Goal: a density of 4.992 g/cm³ (tolerance 0.005 g/cm³) for MoS2 (P6_3/mmc), by adjusting the strain along [1-100] under uniaxial stress. Method: rev-vdW-DF2 in VASP 6.6.1. Calculations can be carried out at -3, -2, -1 and 0 % and at no other setting.

At -2 %, the first result was 5.026 g/cm³. The value so far is too high. Since stretching a crystal usually lowers its density, I moved to 0 %, which gave 4.965 g/cm³. A straight line through the last two runs reaches the target at about -0.9 %. The nearest available setting is -1 %, which gave 4.995 g/cm³. The result lies within the tolerance of the target, so no further runs are needed.